Calculations with MACE-MPA-0 in MACE locate the share of S replaced by Te that brings the transverse speed of sound of ZrSO (P2_13) to 2.28 km/s, within 0.04 km/s. The runs are restricted to 0, 25, 50, 75 and 100 %.

The search starts at 25 %, with 2.70 km/s. As the value is too high and the trend unknown, a second run at 0 % yields 3.24 km/s. A straight line through the last two runs reaches the target at about 44 %, and the nearest available setting, 50 %, gives 2.30 km/s. As this lies within the tolerance, no further runs are needed. The search took three runs.